**A crystal with the wanted maximum zone-centre phonon frequency without LO shift, picked from crystals of space group Pm that contain oxygen**

Goal: find which of 14 crystals of space group Pm that contain oxygen has a maximum zone-centre phonon frequency without LO shift of 3752.1 cm⁻¹, within 40.0 cm⁻¹. We calculate the maximum zone-centre phonon frequency without LO shift one candidate at a time with SevenNet-0 in SevenNet. The table below gives the mean nearest-neighbour distance of each candidate, taken from earlier calculations.

| candidate | mean nearest-neighbour distance (Å) |
|---|---|
| ZrSi2GeO8 | 1.849 |
| Cs2PNO6 | 1.716 |
| La2LuScO6 | 2.201 |
| YAl2GaO6 | 1.881 |
| Cd2SeSO8 | 1.700 |
| Si2GeSnO8 | 1.851 |
| TiTaNb2O8 | 1.993 |
| Na2PNO6 | 1.570 |
| ZnBe3SeO3 | 1.746 |
| HfTi2WO8 | 2.004 |
| In3Ag5O4 | 2.143 |
| Nb2VSbO10 | 1.889 |
| Zn2CdSnO4 | 2.058 |
| RbNaH2O2 | 1.509 |

Earlier work on crystals of space group Pm that contain oxygen suggests a rule of thumb: where the mean nearest-neighbour distance is larger, the maximum zone-centre phonon frequency without LO shift is mostly lower. We follow it here.

Starting with TiTaNb2O8: 574.0 cm⁻¹.

Below target. Next is RbNaH2O2, with a smaller mean nearest-neighbour distance (1.509 Å). Result: 3774.5 cm⁻¹.

This one fits 3752.1 cm⁻¹ within the tolerance, so the search ends here after two runs.